**The strain along [100] under uniaxial stress required for a chosen band gap in Si3Ge3N8 (C2)**

At which strain along [100] under uniaxial stress does the band gap of Si3Ge3N8 (C2) come to 3.921 eV, to within 0.020 eV? We answer this question with HSE06@PBE calculations in GPAW. All structures entered the calculations in the form obtained from an earlier relaxation with PBE. Runs may be carried out at 0, +1.2, +2.4 and +3.6 %, and at no other settings.

The calculation at +1.2 %, our starting point, gives 4.175 eV. The result lies above the target. To learn in which direction to move, we make a second run at 0 % and obtain 4.218 eV. The value has moved the wrong way, so the next setting, +2.4 %, lies on the other side. It gives 4.062 eV. Drawing a straight line through the two most recent points, we expect the target at roughly +4.6 %. The closest setting we can use is +3.6 %. It gives 3.915 eV. The result therefore meets the target within the tolerance. In total, four runs were needed.